**Setting the maximum zone-centre phonon frequency without LO shift of HfO2 (P4_2/nmc) by variation of strain along [110] under uniaxial stress**

For HfO2 (P4_2/nmc), the strain along [110] under uniaxial stress is sought at which the maximum zone-centre phonon frequency without LO shift equals 655.6 cm⁻¹ to within 1.0 cm⁻¹. The maximum zone-centre phonon frequency without LO shift is calculated with PBEsol using the unnamed code. The accessible settings are limited to -1, 0, +1 and +2 %, and the answer is therefore confined to these values.

At 0 %, the result was 662.7 cm⁻¹. As the value is too high and the direction is not yet known, a second point was calculated at -1 %. The result was 671.3 cm⁻¹.

The last two results, joined by a straight line, indicate roughly +0.8 %. At +1 %, the closest setting, the result was 655.5 cm⁻¹. The target is thus met within the tolerance, and the search concludes.